This entry follows a search among 17 crystals of space group Cm for a band gap of 0.963 eV, to within 0.200 eV. Each candidate was calculated in turn with HSE06 in the unnamed plane-wave code. The crystal structures were relaxed beforehand with PBE, a different method from the one used for the values here.

We already know the mean atomic mass for all candidates, as shown below.

```json
[
  {"candidate": "Mg7HgSe2S6", "mean atomic mass (u)": 45.1},
  {"candidate": "Ga6SbAs3PN", "mean atomic mass (u)": 67.5},
  {"candidate": "Zn7HgSe2S6", "mean atomic mass (u)": 63.0},
  {"candidate": "Zn4CdSnO6", "mean atomic mass (u)": 49.1},
  {"candidate": "CrW2N3", "mean atomic mass (u)": 76.9},
  {"candidate": "Ag4GeCS6", "mean atomic mass (u)": 59.0},
  {"candidate": "Ti2Nb3CrN6", "mean atomic mass (u)": 42.5},
  {"candidate": "MnAlGaFeF10", "mean atomic mass (u)": 28.4},
  {"candidate": "Tl3AsSe2S", "mean atomic mass (u)": 125.4},
  {"candidate": "MnZnS2", "mean atomic mass (u)": 46.1},
  {"candidate": "SiGeSnN4", "mean atomic mass (u)": 39.4},
  {"candidate": "Ta3MoO8", "mean atomic mass (u)": 63.9},
  {"candidate": "Li2TiCoO4", "mean atomic mass (u)": 23.1},
  {"candidate": "Sc2GaInO6", "mean atomic mass (u)": 37.0},
  {"candidate": "GaInO3", "mean atomic mass (u)": 46.5},
  {"candidate": "GaInAsP", "mean atomic mass (u)": 72.6},
  {"candidate": "TaNbAl2O8", "mean atomic mass (u)": 38.0}
]
```

Among crystals of space group Cm, a higher mean atomic mass has mostly gone with a smaller band gap in earlier results, and the search uses this.

The first candidate is Sc2GaInO6, whose band gap comes out at 4.619 eV.

The result lies above the target. We therefore moved to a higher mean atomic mass and tried CrW2N3 (76.9 u), which gives 0.000 eV.

A linear estimate from the last two results points to a mean atomic mass near 68.6 u. The closest remaining candidate is Ga6SbAs3PN, at 67.5 u, which yields 0.000 eV.

Too low, so we looked for a lower mean atomic mass. The choice is Zn4CdSnO6, whose mean atomic mass is 49.1 u, and the result is 1.004 eV.

That matches the target of 0.963 eV, and the search ends with this crystal.